**ZnGeAs2 (I-42d): finding the biaxial strain in the (001) plane that gives a wanted mean nearest-neighbour distance**

This entry tracks a search for the biaxial strain in the (001) plane that brings the mean nearest-neighbour distance of ZnGeAs2 (I-42d) to 2.4561 Å, within 0.0020 Å, using r2SCAN calculations in VASP. Calculations are available only at the following settings: 0, +1.5, +3 and +4.5 %.

The search begins at 0 %, which gives 2.4453 Å.
The value so far is too low. Since stretching a crystal usually moves its atoms apart, the next setting to try is +3 %, which gives 2.4681 Å.
From the last two runs, a linear estimate places the target at about +1.4 %. At +1.5 %, the closest available setting, the result is 2.4568 Å.
That meets the target within the tolerance, which ends the search after three runs.